The task is to find, among 13 crystals of space group F-43m that contain platinum, one with a density of 10.27 g/cm³, to within 0.20 g/cm³. Each candidate is calculated separately with MACE-MPA-0 in MACE.

The mean atomic mass of each candidate is already known and is listed in the table below.

| candidate | mean atomic mass (u) |
|---|---|
| LiMgPtSn | 86.26 |
| InAuPtSn | 156.40 |
| CoAuPtSn | 142.42 |
| MnCoPtGe | 95.40 |
| MnGaNiPt | 94.61 |
| GaNiCuPt | 96.76 |
| Li2InPt | 80.95 |
| Fe2PtSn | 106.37 |
| CdPtRhBi | 154.84 |
| MnGaAgPt | 106.90 |
| CuAuPtSn | 143.58 |
| MnAlAgPt | 96.22 |
| LiAgPtSn | 107.15 |

Within crystals of space group F-43m that contain platinum, the density has mostly been higher where the mean atomic mass is higher, according to earlier results. This rule, limited to crystals of space group F-43m that contain platinum, steers the choice of candidates.

1. We begin with InAuPtSn. Its density comes out as 12.81 g/cm³.
2. That is too high, so the next candidate has a lower mean atomic mass: LiAgPtSn, with 107.15 u. It gives 10.34 g/cm³.

The search ends with this crystal, after two runs.